The question here is at which share of Al replaced by Ga the density of ZrHf2Al (Pmm2) reaches 9.956 g/cm³, within 0.050 g/cm³. We answer it with r2SCAN calculations in VASP 6.6.1. The available settings are limited to 0, 25, 50, 75 and 100 %.

Our first try is at 75 %, which gives 10.213 g/cm³.

Too high so far. To see which way the value moves, we make a second run at 25 %, which gives 9.705 g/cm³.

Drawing a straight line through the last two results, we expect the target near 50 %. We take the closest available setting, 50 %, and get 9.959 g/cm³.

The result falls within the tolerance, so the search is finished after three runs.